Which of 13 crystals of two elements has a volume per atom of 13.9 Å³, within 0.8 Å³? Candidates are calculated one after another with LDA, run in the unnamed code. Known in advance for all candidates is the mean atomic mass, given in the following table.

```
candidate,structure,mean atomic mass (u)
SiGe3,P3m1,61.49
FeCo,CsCl type,57.39
GeO2,P4_12_12,34.88
SnTe2,Fd-3m,124.64
Nb2W,CdI2 type,123.22
In3Ni,Immm,100.79
PbTe,rock salt,167.40
ZrC,rock salt,51.62
WN,wurtzite,98.92
YP,rock salt,59.94
Si3C,P-4m2,24.07
FeSi,CsCl type,41.97
TiO2,P3_121,26.62
```

Among crystals of two elements, a higher mean atomic mass has mostly gone with a larger volume per atom in earlier results. The choice is guided by this.

First candidate: Nb2W. Result: 16.4 Å³.

Too high. Next comes In3Ni, whose mean atomic mass is lower (100.79 u). Result: 19.8 Å³.

Contrary to the rule of thumb, the value for In3Ni lies further from the target. Evidently more than the mean atomic mass matters. The search proceeds. Since the last value exceeds the target, a candidate with a lower mean atomic mass is chosen. SiGe3 (61.49 u) gives 21.4 Å³.

Against the rule of thumb, SiGe3 moved the result away from the target. Clearly the mean atomic mass is not the only factor, and the search goes on. Since the last value exceeds the target, a candidate with a lower mean atomic mass is chosen. Si3C (24.07 u) gives 14.3 Å³.

This crystal meets the target. The search was completed in four runs.